### Screening the mean nearest-neighbour distance of crystals that contain yttrium

Which of 12 crystals that contain yttrium reaches a mean nearest-neighbour distance of 2.491 Å, to within 0.040 Å? Candidates are calculated in turn with MACE-MPA-0 in MACE 0.3.16.

The mean atomic mass of each candidate is already known and listed below.

| candidate | structure | mean atomic mass (u) |
|---|---|---|
| CaY2CrO6 | R-3 | 37 |
| Y2In | P6_3/mmc | 98 |
| YInCu2O4 | C2/m | 49 |
| RbYCdN2 | P222 | 63 |
| Na2CeYSe4 | C2/m | 74 |
| YTaGe2O6 | P4/mmm | 51 |
| Y3AlO6 | Cm | 39 |
| Y2ScAlO6 | R-3 | 35 |
| YZnPO | R-3m | 50 |
| YScAlN3 | C2/m | 34 |
| YSc2N3 | P-3m1 | 37 |
| Y3Al3Ni2Pd | P-6 | 63 |

Earlier results show a trend among crystals that contain yttrium: the mean atomic mass and the mean nearest-neighbour distance mostly rise together, so a higher mean atomic mass points to a larger mean nearest-neighbour distance. The candidates are chosen accordingly.

Calculation starts with CaY2CrO6, whose mean nearest-neighbour distance comes out at 2.045 Å. A value that is too low calls for a higher mean atomic mass, so RbYCdN2, whose mean atomic mass is 63 u, is calculated next, giving 2.506 Å. This is the crystal that matches 2.491 Å, found after two runs.